I looked for the biaxial strain in the (001) plane at which the effective electron mass of NbVO5 (Cm) reaches 1.827 mₑ, within 0.020 mₑ, by calculating it with r2SCAN in VASP. Only -3.6, -2.4, -1.2 and 0 % can be used as settings.

A first run at 0 % results in 1.548 mₑ.

The value from the first run, taken at an end of the range, was too low. The settings left to try all lie on the same side of it. Of these, -2.4 % is next, with a result of 1.818 mₑ.

This meets the target: at -2.4 %, the value is 1.818 mₑ.